# Adjusting share of I replaced by Te to reach a target maximum gap near the Fermi level in ZrPI (sheet)

This search looks for the share of I replaced by Te that brings the maximum gap near the Fermi level of ZrPI (sheet) to 1.443 eV within 0.030 eV. All runs use r2SCAN in the unnamed plane-wave code. For now, the runs are limited to the settings 0, 6.25, 11.11 and 25 %.

The search begins at 6.25 %, which gives 1.831 eV. Since the value is too high and a single run gives no direction, 0 % is tried next, with a result of 2.053 eV. Following a linear estimate from the last two results, the target lies near 17.2 %, so the next run is at 11.11 %. It gives 1.718 eV. The linear estimate through the last two points is about 20.2 %. At 25 %, the nearest setting available, the result is 1.448 eV. This lies within the tolerance, so the search ends here.